Calculations with PBEsol, run in VASP, were set up to find the strain along [0001] under uniaxial stress at which the basal-plane Drude plasma energy of CoSn (P6/mmm) reached 1.690 eV, give or take 0.030 eV. Only a fixed set of settings was available for the simulations: -3, -1.5, 0, +1.5 and +3 %.

The initial run was made at +3 % and gave 1.537 eV.

An extreme setting opened the search and produced a value below the target. The next step therefore went the only way left, to +1.5 %, where the result was 1.678 eV. This result fell within the tolerance, so no further runs were needed. In all, the search took two runs.